**Matching a wanted effective hole mass within a set of crystals that contain phosphorus**

Here we search 11 crystals that contain phosphorus for an effective hole mass of 0.159 mₑ, allowing 0.007 mₑ. The calculations use PBEsol in the unnamed code and treat one candidate at a time. The table below summarizes the minimum direct gap of each candidate, taken from earlier calculations.

| candidate | structure | minimum direct gap (eV) |
|---|---|---|
| Ga4InP5 | R3m | 1.10 |
| AlInAsP | P3m1 | 0.79 |
| Cd2SiSnP4 | I-4 | 1.15 |
| Ga4AsP3 | R3m | 1.22 |
| Ga6SbAsP4 | C222 | 0.73 |
| Al6SbAsP4 | C222 | 1.05 |
| GaIn5P6 | P3m1 | 0.44 |
| GaAlP2 | P3m1 | 1.51 |
| Al4AsP3 | R3m | 2.13 |
| B4AsP3 | R3m | 2.66 |
| Zn2GaPN4 | I-4 | 2.92 |

The choice is guided by what earlier results show for crystals that contain phosphorus. Within this group, a larger minimum direct gap mostly comes with a larger effective hole mass.

1. For AlInAsP, the first crystal we calculate, the effective hole mass is 0.178 mₑ.
2. We are above the target, and a crystal with a smaller minimum direct gap comes next: Ga6SbAsP4, at 0.73 eV. Its result is 0.157 mₑ.

The result lies within the tolerance, which makes this the crystal sought. No further candidates need to be checked.